Search over pressure for a chosen change in volume per atom in InAg3 (Cu3Au type)

The question is which pressure gives InAg3 (Cu3Au type) a change in volume per atom of -10.26 %, within 0.40 %. It is answered by calculations with PBEsol, carried out in VASP. Calculations are available only at the following settings: 5, 10, 15 and 20 GPa.

The first setting tried is 5 GPa, and the value there is -4.28 %. The first run was made at a setting at one end of the range, and its value was too high, so only settings on one side remain. The next run therefore uses 10 GPa, which gives -7.55 %. On a straight line through the two latest runs, the target falls at about 14.1 GPa. At 15 GPa, the nearest setting, the value is -10.19 %. That is close enough to -10.26 %, and no further runs are made. In total three runs were needed.